The band gap of RbCl (CsCl type) should come to 4.938 eV (tolerance 0.006 eV). The strain along [110] under uniaxial stress is varied, and each setting is calculated with PBEsol in GPAW. The available settings are 0, +1.2, +2.4 and +3.6 %, and no others can be run.

At 0 % the result is 4.970 eV.
Too high on the first run, which already used an extreme setting. The remaining choices all lie on one side. Trying +1.2 %: 4.934 eV.
This meets the target of 4.938 eV. Search ends.